### Finding the pressure at which Li2O (antifluorite) reached the volume per atom we wanted

We wanted to find the pressure at which Li2O (antifluorite) had a volume per atom of 7.910 Å³, give or take 0.020 Å³. For that we ran rigid-ion Morse in LAMMPS. Only the settings 0, 3, 6 and 9 GPa are admissible for the calculations.

Our first try was at 9 GPa, which came out at 7.758 Å³.

Since pressure lowers the volume per atom, and our value was too low, we went to 3 GPa next. It came out at 8.053 Å³.

We drew a straight line through the last two points, which hit the target near 5.9 GPa. We ran at 6 GPa, the closest setting we had, and got 7.896 Å³.

That landed within the tolerance, which ended the search.